The search looks for the thickness of a film with (100) faces that brings the minimum direct gap of Na3PSe4 (P-42_1c) to 1.99 eV within 0.03 eV, using PBE calculations in Quantum ESPRESSO. Only the settings 7.4, 11, 14.7 and 18.4 Å are available for runs.

Run 1 at 11 Å: 1.49 eV. The result lies below the target, and a single run gives no direction. The run at 7.4 Å gives 1.97 eV. This is within the tolerance, so the search ends.